I searched for the share of Ti replaced by Nb that gave TiB2 (P6/mmm) a lattice parameter c of 3.2002 Å within 0.0005 Å, calculating each setting with HSE06 in the unnamed code. The calculations could only be run at 0, 4.17, 6.25 and 12.5 %.

The first run, at 6.25 %, gave 3.2041 Å.

The value was above the target, but a single run gave no direction, so I tried 0 % as well. That gave 3.2003 Å.

That was within the tolerance of the target, so the search stopped there.